## Selecting from crystals of space group Cm by minimum direct gap

Here the question is which of 13 crystals of space group Cm reaches a minimum direct gap of 2.26 eV, within 0.10 eV. The candidates are calculated with r2SCAN in GPAW 26.7.0, one at a time.

Earlier calculations already give the mean nearest-neighbour distance of each candidate, as listed in the table below.

| candidate | mean nearest-neighbour distance (Å) |
|---|---|
| Ge2BiSbS5 | 2.468 |
| HgPb3Se2S2 | 2.738 |
| Mg2ZnCdSe4 | 2.521 |
| Mg2SiSnO6 | 1.830 |
| Si2Sn2SO7 | 1.734 |
| Cd3HgSe2S2 | 2.584 |
| Mg3ZnCd2Se3S3 | 2.458 |
| Al2AsP | 2.395 |
| Sn2Sb2Te3S2 | 2.748 |
| KPH2SO3 | 1.490 |
| ScAlIn2N4 | 2.010 |
| Ge2Sb2Te3S2 | 2.601 |
| GaAl3As4 | 2.457 |

Since earlier results for crystals of space group Cm show that a larger mean nearest-neighbour distance mostly goes with a smaller minimum direct gap, we can use the mean nearest-neighbour distance to guide the choice.

The first candidate is Mg2ZnCdSe4, with a minimum direct gap of 2.00 eV. That is too low, so the next candidate should have a smaller mean nearest-neighbour distance: GaAl3As4, at 2.457 Å. It gives 1.49 eV. GaAl3As4 does not behave as the rule of thumb predicts, since its result moved away from the target. So other factors besides the mean nearest-neighbour distance play a part, and the search continues. As the value falls short of the target, a crystal with a smaller mean nearest-neighbour distance is chosen next. This is Al2AsP, at 2.395 Å, and the result is 2.18 eV. This matches the target within the tolerance, so this crystal is the one we were looking for.